There are 11 crystals that contain sodium to choose from. We want one whose volume per atom is 20.387 Å³, to within 0.600 Å³. The volume per atom is calculated for each candidate in turn, with SIESTA at the PBE level.

Each candidate comes with a known mean atomic mass, shown here.

| candidate | mean atomic mass (u) |
|---|---|
| NaGa3 (Fm-3m) | 58.04 |
| Na2TaNbO6 (P4/mmm) | 41.58 |
| NaLiH4Cl2O2 (Cmcm) | 13.69 |
| NaLiO (P4/nmm) | 15.31 |
| NaAsF6 (R-3) | 26.49 |
| KNaTaNbO6 (Pmmm) | 43.19 |
| Na4SeSO8 (F222) | 23.64 |
| NaLaBi (I4/mmm) | 123.63 |
| Na2WSnO6 (R-3) | 44.45 |
| CsNaCd8P6 (Pmmm) | 77.56 |
| K2NaAsCl6 (Fm-3m) | 38.88 |

We pick candidates using earlier results for crystals that contain sodium. In that group, mean atomic masses and volumes per atom mostly rise together.

For NaLiH4Cl2O2, the first candidate, we get 12.790 Å³. Below target. The next choice is Na2TaNbO6, with a higher mean atomic mass of 41.58 u. Its result is 12.571 Å³. The result for Na2TaNbO6 does not follow the trend. The mean atomic mass is not the only thing that counts. Since the value is too low, we look for a higher mean atomic mass. NaGa3 has 58.04 u. It gives 20.374 Å³. This crystal meets the target of 20.387 Å³ within the tolerance. We stop here, after three runs.